### Matching a required band gap of WMoTeSe3 (P3m1) through the strain along [0001] under uniaxial stress

Using PBE+D3(BJ) in GPAW, we searched for the strain along [0001] under uniaxial stress at which the band gap of WMoTeSe3 (P3m1) came to 0.513 eV, within 0.006 eV. We were able to run the calculations at -2.4, -1.6, -0.8 and 0 % and at no other settings.

The first setting tried was 0 %, and the result was 0.637 eV. Since the first run had been at the end of the available settings and its value was too high, the remaining candidates all lay on one side. Running -1.6 % next gave 0.550 eV. A straight line through the last two runs reached the target at about -2.28 %. The nearest available setting was -2.4 %, which gave 0.510 eV. This was close enough to 0.513 eV: -2.4 % gave 0.510 eV, and the search was finished after three runs.

The table below gives every run that was made, in the order in which it was done.

```
strain (%)  band gap (eV)
0                   0.637
-1.6                0.550
-2.4                0.510
```